We look for the strain along [100] under uniaxial stress at which CoPdGe2 (Pmn2_1) has a mean nearest-neighbour distance of 2.390 Å (to within 0.001 Å), using rSCAN in GPAW. Runs can be performed at -1.5, 0, +1.5 and +3 %, but not at any intermediate setting.

Starting at 0 %, we obtain 2.384 Å. The value we have is too low, and stretching a crystal usually moves its atoms apart. This places the next run at +1.5 %, which returns 2.387 Å. By a linear estimate the target lies near +3.0 %. The nearest setting we can use is +3 %, which gives 2.390 Å. The result falls within the tolerance, and no further runs are needed.